### Tuning the density of AlCuTe2 (I-42d) by strain along [110] under uniaxial stress

Calculations with PBEsol, run in SIESTA 5.4.2, were set up to find the strain along [110] under uniaxial stress at which the density of AlCuTe2 (I-42d) reached 5.238 g/cm³, give or take 0.005 g/cm³. Only a fixed set of settings was available for the simulations: -2.4, -1.2, 0, +1.2 and +2.4 %.

Starting at +1.2 %, the calculation returned 5.264 g/cm³. The value so far was too high. Since stretching a crystal usually lowers its density, the next run used +2.4 %, which gave 5.240 g/cm³. With that, the target of 5.238 g/cm³ was met, and the search stopped.